Among 12 crystals of two elements, we look for one whose longitudinal speed of sound comes to 7.024 km/s, allowing 0.100 km/s either way. We calculate the longitudinal speed of sound with r2SCAN in VASP, one crystal at a time.

Before we start, it helps to look at the known mean atomic mass of each candidate, listed below.

```
candidate     structure  mean atomic mass (u)
Si3C              P-4m2                    24
CaGe2              R-3m                    62
Rh7W              Fm-3m                   113
Al2Ru              Cmcm                    52
TaW           CsCl type                   182
NbS           NiAs type                    62
In2Pd      antifluorite                   112
InN            wurtzite                    64
CdO            wurtzite                    64
PtAs2              Pa-3                   115
Fe3As             Pm-3n                    61
NbP           NiAs type                    62
```

Among crystals of two elements, a higher mean atomic mass mostly goes together with a lower longitudinal speed of sound, as earlier results show. This gives us a useful hint for choosing the next candidate.

1. Our first choice is CdO, and the calculation gives 4.311 km/s.
2. Too low. So the next pick has a lower mean atomic mass. Al2Ru, with 52 u, gives 7.120 km/s.

This matches the target of 7.024 km/s, so this crystal is the one we were looking for. The search took two runs.